For SiGe (wurtzite), the strain along [0001] under uniaxial stress is varied until the minimum direct gap comes within 0.020 eV of 0.602 eV, with each setting calculated in VASP at the HSE03 level. Prior to these calculations, all structures were relaxed with PBE. Runs are possible at the following settings only: -3.6, -2.4, -1.2 and 0 %.

At 0 %, a value of 0.849 eV is obtained in the first run.

Because the first run was placed at the end of the available range and its value was too high, the search is restricted to the settings on one side. The next run uses −1.2 %, and 0.729 eV is obtained.

A straight line through the last two runs reaches the target at about −2.5 %. The nearest available setting, −2.4 %, is used next and gives 0.602 eV.

The target is thereby met within the tolerance, so no further runs are made.